## Density among crystals of space group R-3m

Out of 9 crystals of space group R-3m, we want the one with a density of 4.39 g/cm³, within 0.20 g/cm³. Calculations use SevenNet-0 in SevenNet and treat one candidate at a time.

As a guide we use the mean atomic mass, known for all candidates and listed below.

| candidate | mean atomic mass (u) |
|---|---|
| Li3In2 | 50 |
| Co2NiRuSi4 | 49 |
| KYS2 | 48 |
| Au2IO3 | 95 |
| SrReF6 | 48 |
| HgSbSe2 | 120 |
| Au2BrO3 | 87 |
| Zr3TiO8 | 37 |
| Au2ClO3 | 80 |

Among crystals of space group R-3m, a higher mean atomic mass has so far mostly gone with a higher density. This guides the choice of the next candidate.

1. We start with KYS2 and obtain 3.03 g/cm³.
2. With the value too low, the next choice is Au2ClO3, which has a higher mean atomic mass of 80 u and gives 8.20 g/cm³.
3. The linear estimate through the last two points is a mean atomic mass of about 56 u. We calculate Li3In2, whose mean atomic mass of 50 u is closest, and get 4.35 g/cm³.

This is the crystal that meets the target of 4.39 g/cm³, so the search is complete.